**Finding the thickness of a hydrogen-capped film with (10-10) faces at which SiGe (wurtzite) reaches a given ionisation energy**

To find the thickness of a hydrogen-capped film with (10-10) faces that gives SiGe (wurtzite) an ionisation energy of 4.38 eV within 0.01 eV, I ran PBEsol calculations in GPAW. The available settings for runs are 6.8, 10.2, 13.6 and 16.9 Å, and no others.

The first run, at 6.8 Å, gives 4.53 eV. With the first run at the limit of the range giving a value that was too high, every remaining setting lies on one side of it. Next in line was 13.6 Å, which gave 4.31 eV. The target lies between the results at 6.8 Å and 13.6 Å, so the next run is at 10.2 Å, between them. It gives 4.38 eV. This meets the target of 4.38 eV within the tolerance, and the search stops after three runs.